The aim here is to find the thickness of a film with (001) faces at which MgZn2 (C2/c) attains a density of states near the Fermi level of 0.420 states/eV per atom, to within 0.009 states/eV per atom. The answer comes from calculations with r2SCAN, run in VASP. Calculations are available only at the following settings: 4.8, 7.2, 9.7 and 12.1 Å.

The search begins at 7.2 Å, where the result is 0.300 states/eV per atom.

The value falls short of the target. Since one point alone gives no direction, a further run follows at 4.8 Å, yielding 0.424 states/eV per atom.

That is close enough to the target of 0.420 states/eV per atom, so the search stops after two runs.